Exercise: screening crystals that contain selenium for a chosen isotopically pure lattice thermal conductivity at 300 K

I look among 12 crystals that contain selenium for one with an isotopically pure lattice thermal conductivity at 300 K of 3.3 W/(m K), within 0.4 W/(m K). Each candidate is calculated separately with PBEsol in the unnamed plane-wave code.

Earlier calculations give the Debye temperature for each candidate, as listed here.

| candidate | elastic Debye temperature (K) |
|---|---|
| Cd5Te2Se2S (R3m) | 174.40 |
| Cd5Se4S (R3m) | 188.52 |
| Hg6Te3Se2S (P3m1) | 137.53 |
| Zn3Be2SeS4 (I-4m2) | 416.68 |
| Ba3SeS2 (P-3m1) | 238.13 |
| Hg5Te4Se (R3m) | 137.38 |
| Cd5TeSeS3 (R3m) | 191.04 |
| Zn3Hg3Se2S4 (P3m1) | 212.55 |
| Cu2AgSbSe4 (I-42m) | 205.66 |
| Zn3CdSeS3 (P3m1) | 289.11 |
| PtSnSe4 (Imma) | 204.21 |
| Cd6Te3Se2S (P3m1) | 167.81 |

In earlier results for crystals that contain selenium, the Debye temperature and the isotopically pure lattice thermal conductivity at 300 K mostly rise together: a higher Debye temperature usually means a higher isotopically pure lattice thermal conductivity at 300 K. I let this guide the search.

For Hg6Te3Se2S, the first candidate, I get an isotopically pure lattice thermal conductivity at 300 K of 0.5 W/(m K). This is too low, so I take a crystal with a higher Debye temperature next: Cd6Te3Se2S, whose Debye temperature is 167.81 K. It gives 3.1 W/(m K). That fits 3.3 W/(m K) within the tolerance, and the search ends after two runs.